The aim here is to find the biaxial strain in the (10-10) plane at which MgCdSn2O6 (R3) has a mean nearest-neighbour distance of 2.097 Å, within 0.001 Å, using SevenNet-0 calculations in SevenNet. No intermediate settings are available, as runs are limited to -0.75, 0, +0.75 and +1.5 %.

At 0 %, the initial run yields 2.092 Å. Because stretching a crystal usually moves its atoms apart and the current value is too low, the workflow selects +0.75 % as the next setting. It returns 2.094 Å. A linear estimate from the last two results puts the target at roughly +1.88 %, so the next run is at +1.5 %. It gives 2.097 Å. The result is close enough to 2.097 Å, and the search stops here after three runs.

Each run discussed in this section appears in the table below, listed in the order in which it was made.

| strain (%) | mean nearest-neighbour distance (Å) |
|---|---|
| 0 | 2.092 |
| 0.75 | 2.094 |
| 1.5 | 2.097 |